Among 9 crystals that contain tellurium, the aim is a longitudinal speed of sound of 3.38 km/s (tolerance 0.04 km/s). Candidates are calculated one by one using PET-MAD-S 1.6 in UPET. Earlier calculations give the mean nearest-neighbour distance of each candidate:

| candidate | mean nearest-neighbour distance (Å) |
|---|---|
| Zn3HgTeSe3 (Cm) | 2.512 |
| Ir3Te5Se (Cm) | 2.611 |
| MgHg4Te3Se2 (I-4m2) | 2.741 |
| Cd4TeSeS2 (Pm) | 2.595 |
| Mg4TeSeS2 (Pm) | 2.512 |
| HgSnTeS (P4/mmm) | 2.848 |
| GaAgTe2 (I-42d) | 2.683 |
| Ge6TeSe5 (C2/m) | 2.646 |
| In2TeS (Fdd2) | 2.626 |

Prior data on crystals that contain tellurium link a larger mean nearest-neighbour distance with a lower longitudinal speed of sound in most cases. This relation directs the search. The first candidate is Cd4TeSeS2, with a longitudinal speed of sound of 3.63 km/s. Since the value lies above the target, we choose Ge6TeSe5, a crystal with a larger mean nearest-neighbour distance (2.646 Å). It returns 3.84 km/s. The rule of thumb fails for Ge6TeSe5, whose result moved away from the target. The mean nearest-neighbour distance alone does not decide the outcome. To lower the result, the search moves to a larger mean nearest-neighbour distance with MgHg4Te3Se2 (2.741 Å), which gives 2.90 km/s. A straight line through the last two results puts the target at a mean nearest-neighbour distance of about 2.692 Å. Of the remaining candidates, GaAgTe2 comes nearest (2.683 Å) and gives 3.40 km/s. This crystal meets the target of 3.38 km/s within the tolerance, so the search stops here.